I search for the strain along [001] under uniaxial stress that gives HfSiO4 (Cmmm) a density of 7.257 g/cm³, within 0.004 g/cm³. The runs use PBE in VASP. I can run the calculations at -1.5, -0.75, 0, +0.75 and +1.5 % and at no other settings.

The first run, at 0 %, gives 7.232 g/cm³.
So far the value comes out too low. I choose -1.5 % next because stretching a crystal usually lowers its density, and it gives 7.278 g/cm³.
From the last two runs, a linear estimate gives about -0.82 %. The nearest available setting is -0.75 %, and there I get 7.255 g/cm³.
This lies within the tolerance, so I stop the search.